We search 10 crystals that contain tellurium for a density of 5.205 g/cm³ within 0.060 g/cm³, calculating each candidate separately with r2SCAN in VASP 6.6.1. The table below lists the mean atomic mass of each candidate, which is already known.

```
candidate    structure  mean atomic mass (u)
Zn4TeSe3          P3m1                    78
WSnTe4            Imma                   135
MgCd3TeSe3        P3m1                    91
MgZnCd2Te4          Cm                   103
Ga2CdTe4           I-4                   109
Mg2Zn3TeS4         R3m                    50
CuAgHgSnTe4         C2                   125
SnTe         NiAs type                   123
MgSn2TeO6        Fm-3m                    49
LaBiTe2F2         P3m1                   107
```

Earlier results for crystals that contain tellurium show that those with a higher mean atomic mass mostly have a higher density. This guides the choice among the candidates.

For Mg2Zn3TeS4, the first candidate, the calculation yields 3.687 g/cm³. To raise the value, the next candidate is MgZnCd2Te4, with a higher mean atomic mass of 103 u. It gives 5.168 g/cm³. The result falls within the tolerance of the target, so this crystal is the one sought, found after two runs.